To find the share of Sn replaced by Si at which GeSn (Pmma) has a volume per atom of 21.8 Å³ (within 0.4 Å³), I ran a series of AM05 calculations with VASP. Runs are only possible at 0, 25, 50, 75 and 100 %, so the answer has to come from one of those settings.

A first calculation at 75 % comes out at 23.2 Å³.

That is too high, and since a single run does not show which way to go, a second run was made at 100 %, giving 21.5 Å³. The result is within the tolerance, which ends the search after two runs.